# Following the minimum direct gap of LiNbO3 (R3c) as the strain along [1-100] under uniaxial stress changes, up to the target value

Here the task is to find which strain along [1-100] under uniaxial stress gives LiNbO3 (R3c) a minimum direct gap of 3.98 eV, within 0.01 eV, and r2SCAN calculations in the unnamed plane-wave code do the work. Now, runs can be done at -3, -2, -1 and 0 %, but not at any other setting.

First we try 0 %. That gives 4.07 eV. The first run lay at the limit of the available settings, and its value is too high. Of the settings left, -1 % is taken next. The result is 4.03 eV.

Drawing a straight line through the last two points puts the target near -2.3 %, so we go to -2 %, the closest available setting, and get 4.00 eV. A straight line through the last two runs reaches the target at about -2.7 %. The nearest setting we can use is -3 %, and it gives 3.98 eV. That result is within the tolerance, and the search ends.